The goal is a formation energy of -0.663 eV/atom, within 0.080 eV/atom. There are 11 crystals that contain silver to choose from, and each is calculated with PBEsol in VASP 6.6.1 only when needed.

Below, the known mean atomic mass of each candidate is listed:

```json
[
  {"candidate": "AgNbO3 (R-3)", "mean atomic mass (u)": 49.8},
  {"candidate": "Ga2AgAsSeS (C222_1)", "mean atomic mass (u)": 72.2},
  {"candidate": "TiCuAg (P3m1)", "mean atomic mass (u)": 73.1},
  {"candidate": "NiCuAg4Sn2 (Pm)", "mean atomic mass (u)": 98.9},
  {"candidate": "Al2CuAgSe4 (I-4)", "mean atomic mass (u)": 67.7},
  {"candidate": "Li4AgF5 (C2/m)", "mean atomic mass (u)": 23.1},
  {"candidate": "TaAgS3 (Pnma)", "mean atomic mass (u)": 77.0},
  {"candidate": "LiAl2AgPd4 (R-3m)", "mean atomic mass (u)": 74.3},
  {"candidate": "Mn2CuAgP2 (Pmm2)", "mean atomic mass (u)": 57.2},
  {"candidate": "CdAg2 (P6_3/mmc)", "mean atomic mass (u)": 109.4},
  {"candidate": "Co2Ag2Si3Ge (Pm)", "mean atomic mass (u)": 61.3}
]
```

For crystals that contain silver, the mean atomic mass and the formation energy mostly rise together in earlier results, with a higher mean atomic mass going with a higher formation energy. The choice below follows this.

1. The search begins with AgNbO3, whose formation energy is -1.942 eV/atom.
2. That is too low, so the next candidate should have a higher mean atomic mass: TaAgS3, with 77.0 u. It gives -0.669 eV/atom.

Since the result lies within the tolerance, the search is over and this crystal is the one sought.